We want the biaxial strain in the (001) plane that brings the volume per atom of Al2In3Sb3As2 (Imm2) to 30.482 Å³, with a tolerance of 0.030 Å³. To find it, we run calculations with PBE in VASP at several settings. The available settings are limited to -2.25, -1.5, -0.75 and 0 %.

Our first try is at 0 %, and it comes out at 30.917 Å³.
With the result too high, we use a piece of physics: stretching a crystal usually gives it more volume. That puts the next setting at -1.5 %, and the calculation gives 30.463 Å³.
That is close enough to the target of 30.482 Å³, and we can stop.
To hit 30.482 Å³ exactly, interpolation between the runs suggests a setting of about -1.437 %.